For TiPdSn (half-Heusler), the question is which share of Ti replaced by Zr gives a mean nearest-neighbour distance of 2.6659 Å within 0.0040 Å. It is answered with PBEsol calculations, run in VASP. For this question the available settings are 0, 25, 50, 75 and 100 %. No other values can be computed.

The first run, at 100 %, gives 2.7324 Å. The search began at the edge of the available settings, where the result came out too high. This leaves one direction open, and the run with 50 % gives 2.6872 Å. Drawing a straight line through the two latest points puts the target at roughly 26 %. At 25 %, the nearest available setting, the result is 2.6636 Å. At 25 %, the value of 2.6636 Å meets the target of 2.6659 Å, after three runs.